The target is a maximum zone-centre phonon frequency without LO shift of 430.08 cm⁻¹, within 10.00 cm⁻¹. The candidates are 12 crystals with the rock-salt structure. Each is calculated in turn with r2SCAN+rVV10 in VASP 6.6.1.

Earlier calculations give the volume per atom of each candidate. The table lists these values.

```
candidate	volume per atom (Å³)
CdSe	22.74
ScBi	26.98
InN	12.53
TaC	11.11
MgSe	20.22
ScP	18.70
RbI	48.98
SnSb	28.54
GeSn	23.41
SnP	21.21
HfC	12.39
ScSb	25.30
```

Earlier results for crystals with the rock-salt structure show a pattern. Those with a larger volume per atom mostly have a lower maximum zone-centre phonon frequency without LO shift. This guides the choice.

The first calculation is for CdSe. It yields 98.63 cm⁻¹. The value is too low. We choose TaC, whose volume per atom is smaller, at 11.11 Å³. It returns 540.82 cm⁻¹. The linear estimate from the last two results is a volume per atom of about 14.02 Å³. The closest remaining candidate is InN, with 12.53 Å³. Its result is 296.55 cm⁻¹. Too low. The next candidate needs a smaller volume per atom. We take HfC, at 12.39 Å³. The result is 426.80 cm⁻¹. The search ends with HfC. Its value, 426.80 cm⁻¹, meets the target. It took four runs.